Among 14 phosphorus-doped crystals, one with a substitution energy of 4.5 eV is sought. The tolerance is 0.1 eV. Candidates are calculated one after another with PBEsol in VASP. The following table gives the change in volume per atom of each candidate. The values come from earlier calculations.

| candidate | crystal structure | defect | change in volume (%) |
|---|---|---|---|
| Zn6TeSe3S2 | Pm | P-doped, cell of 24 atoms | -1.426 |
| AlSb | zinc blende | P-doped, cell of 32 atoms | -2.247 |
| CoSbS | P2_13 | P-doped, cell of 24 atoms | -0.030 |
| CrB | Cmcm | P-doped, cell of 24 atoms | 3.367 |
| Zn3SeS2 | C222_1 | P-doped, cell of 24 atoms | 0.061 |
| CdHg5SeS5 | P3m1 | P-doped, cell of 36 atoms | -0.147 |
| ZrTi2CN2 | I4mm | P-doped, cell of 30 atoms | 4.128 |
| Ga4As3N | P-43m | P-doped, cell of 32 atoms | -0.754 |
| WN | WC type | P-doped, cell of 36 atoms | 2.573 |
| Hf2TiCN2 | P3m1 | P-doped, cell of 24 atoms | 3.832 |
| Al2SbAs | P3m1 | P-doped, cell of 36 atoms | -0.625 |
| SrPd3O4 | Pm-3n | P-doped, cell of 32 atoms | 3.373 |
| Si9Ge | I-4 | P-doped, cell of 30 atoms | -0.911 |
| TaAgS3 | Cmcm | P-doped, cell of 30 atoms | -0.364 |

The choice of candidates is guided by earlier results. For phosphorus-doped crystals, those with a larger change in volume per atom mostly have a higher substitution energy. A first calculation for P-doped CdHg5SeS5 yields a substitution energy of 1.3 eV. The result is too low. So the search turns to a larger change in volume per atom. The choice is P-doped ZrTi2CN2, at 4.128 %. Its result is 4.5 eV. The target of 4.5 eV is reached within the tolerance. This crystal is the answer, found after two runs.